**A beginner's guide to choosing among crystals that contain carbon by density**

Our question: among 16 crystals that contain carbon, which one has a density of 5.41 g/cm³, to within 0.30 g/cm³? Each candidate is calculated separately with PBE in VASP 6.6.1. We already have the mean atomic mass for all the candidates, as listed here.

| candidate | mean atomic mass (u) |
|---|---|
| CaCu3C2 (I4/mmm) | 42.5 |
| BC (Ima2) | 11.4 |
| ZrTi5C6 (Pmmm) | 33.6 |
| Ti2NbC3 (Fmmm) | 37.4 |
| ZrTi3C4 (Pmmm) | 35.4 |
| RhC (Cmmm) | 57.5 |
| Si4C (P-3m1) | 24.9 |
| Sc3C (Fm-3m) | 36.7 |
| SiC3 (P-4m2) | 16.0 |
| HfC (Imm2) | 95.3 |
| C3N2 (P-6m2) | 12.8 |
| Si3C4 (C2/m) | 18.9 |
| Sn3C (Im-3m) | 92.0 |
| W5C (P-6m2) | 155.2 |
| SnC2 (R-3m) | 47.6 |
| C3N (P6_3/mmc) | 12.5 |

Earlier results for crystals that contain carbon show that those with a higher mean atomic mass mostly have a higher density. We can use this to guide our choice. To begin, we take W5C, which gives 17.63 g/cm³. We are above the target, so we go to ZrTi5C6, whose mean atomic mass of 33.6 u is lower. This gives 5.21 g/cm³. This crystal matches the target closely enough, and the search is complete.